# Screening of crystals of the Cu3Au type by bulk modulus

Among 14 crystals of the Cu3Au type, the one with a bulk modulus of 74.8 GPa, within 7.0 GPa, is sought. The bulk modulus is calculated with PBEsol in GPAW 26.7.0 for one candidate at a time.

Earlier calculations provide the mean nearest-neighbour distance for each candidate. These values are collected below.

```
candidate,mean nearest-neighbour distance (Å)
ScAl3,2.8814
CeSn3,3.2768
VZn3,2.6596
LiIn3,3.1561
Mg3In,3.1409
Cd3Mo,2.9440
YIn3,3.2197
Al3Rh,2.7236
Al3In,2.9698
InPt3,2.8231
Fe3Au,2.6351
Pd3Sn,2.8109
Al3Co,2.6642
ZrIr3,2.7783
```

In earlier results for crystals of the Cu3Au type, the bulk modulus is mostly lower when the mean nearest-neighbour distance is larger. The selection of candidates is based on this.

As the first candidate, Al3Co is calculated, and its bulk modulus comes out as 135.7 GPa.

This result is above the target, so a crystal with a larger mean nearest-neighbour distance is taken next: InPt3, whose mean nearest-neighbour distance is 2.8231 Å. It gives 227.2 GPa.

The result for InPt3 moved away from the target, contrary to the rule of thumb, which shows that the mean nearest-neighbour distance is not the only factor. The search is continued. A larger mean nearest-neighbour distance is sought in the next candidate because the last result lies above the target. This leads to CeSn3, with 3.2768 Å, which gives 72.1 GPa.

The target is thereby met within the tolerance, and this crystal is taken as the one looked for.